Target: volume per atom of CdSnPb2Se4 (R3m) equal to 27.27 Å³, tolerance 0.02 Å³. Variable: strain along [0001] under uniaxial stress. Method: HSE06. Program: the unnamed code. Runs are available only at the following settings: -1.6, -0.8, 0, +0.8 and +1.6 %.

The first run is made at −0.8 % and gives 27.11 Å³.

Because stretching a crystal usually gives it more volume, and the value obtained so far is too low, the search moves to +0.8 %. This run gives 27.26 Å³.

This value lies within the tolerance around the target of 27.27 Å³, so the search stops here.